**Finding the strain along [100] under uniaxial stress that gives ZrO2 (P2_1/c) a chosen band gap**

We want the strain along [100] under uniaxial stress at which ZrO2 (P2_1/c) has a band gap of 5.219 eV, give or take 0.004 eV, and find it with HSE06 in VASP 6.6.1. The geometries used here come from an earlier relaxation with r2SCAN. Any answer must be taken from the settings that can actually be run, which are -2.4, -1.2, 0, +1.2 and +2.4 %.

Starting at -1.2 %, the result is 5.248 eV. That is too high, and a single run does not show which way to go, so a second run is made at -2.4 %. It gives 5.285 eV. A linear estimate from the last two runs gives about -0.3 %. The nearest setting we can use is 0 %, and it yields 5.229 eV. Right direction, not far enough: the next run goes on to +1.2 % and gives 5.218 eV. This meets the target of 5.219 eV within the tolerance, so no further runs are needed. By interpolation between the runs, exactly 5.219 eV would fall at about +1.09 %.

Summary of runs, earliest first:

```
strain (%)  band gap (eV)
-1.2                5.248
-2.4                5.285
0                   5.229
1.2                 5.218
```